The biaxial strain in the (0001) plane at which NaSb3O9 (P6/mmm) reaches a target density

At which biaxial strain in the (0001) plane does the density of NaSb3O9 (P6/mmm) reach 4.69 g/cm³, within 0.02 g/cm³? PET-OMat-S calculations in UPET 0.3.1 answer this. Only -2, -1, 0, +1 and +2 % are available as settings for the runs.

The search begins at 0 %, which gives 4.59 g/cm³.

We know that stretching a crystal usually lowers its density. With the current value too low, this points to -1 %, which yields 4.68 g/cm³.

With this run the target 4.69 g/cm³ is met within the tolerance. The search is complete after two runs.